Screening crystals that contain manganese for a target formation energy

This search covers 12 crystals that contain manganese and targets a formation energy of −2.272 eV/atom within 0.090 eV/atom. The formation energy is calculated for each candidate in turn, with PBEsol in Quantum ESPRESSO 7.5. We list the known mean atomic mass for each candidate here.

```
candidate   structure  mean atomic mass (u)
MnPtSn       P4_2/mmc                122.91
Mn2PBr           R-3m                 55.19
Mn2CdCuSb2        R3m                 88.23
TaMnAlCo        F-43m                 80.45
Li2MnSiO4       I-42m                 20.11
MnCoCu2O4       I-4m2                 38.12
MgMn4S6           R-3                 39.67
MnNiPt           P3m1                102.90
MnAgPtPb        P-43m                141.27
Sr2MnFeO6       Fm-3m                 38.20
MnFe3            Pmm2                 55.62
Mn3InAuO8          Cm                 46.51
```

Earlier results for crystals that contain manganese show that those with a higher mean atomic mass mostly have a higher formation energy, which guides our choice among them. The first candidate is MnNiPt, with a formation energy of 0.001 eV/atom. The result is above the target. Next is Li2MnSiO4, with a lower mean atomic mass of 20.11 u, giving −2.290 eV/atom. This crystal is the one we were looking for, and the search ends here after two runs.